**Which of the crystals of space group Cm has the wanted band gap**

The search covers 13 crystals of space group Cm. Goal: a band gap of 2.57 eV, within 0.10 eV. Each candidate is run separately with LDA in Quantum ESPRESSO.

Known from earlier calculations, the formation energy values of the candidates are as follows.

| candidate | formation energy (eV/atom) |
|---|---|
| Nb4CN3 | -1.2665 |
| WMoN2 | -0.7754 |
| Al2Cd3SiO8 | -2.2543 |
| In2Cd3SiO8 | -1.6613 |
| Ga3AlAs4 | -0.3412 |
| Ga2Cd3SiO8 | -1.8370 |
| Rh5Mo | -0.1364 |
| TaNb3C2N2 | -0.9083 |
| InNiSn | -0.2351 |
| ScInN2 | -1.0943 |
| Sc2TiSiO7 | -3.5957 |
| W3Si4Ge2 | -0.2804 |
| TiZnWO6 | -2.5493 |

For crystals of space group Cm, a higher formation energy has mostly come with a smaller band gap in earlier results, and the choice uses this.

Starting with W3Si4Ge2 gives 0.00 eV. To bring the value up, the next candidate has a lower formation energy: Al2Cd3SiO8 (-2.2543 eV/atom). It returns 1.06 eV. The last result is below the target, so the search moves to a lower formation energy. Sc2TiSiO7, with -3.5957 eV/atom, gives 4.17 eV. Linear estimate from the last two results: a formation energy near -2.9056 eV/atom. Of the remaining candidates, TiZnWO6, at -2.5493 eV/atom, comes nearest. Result: 2.63 eV. This is the crystal that was looked for.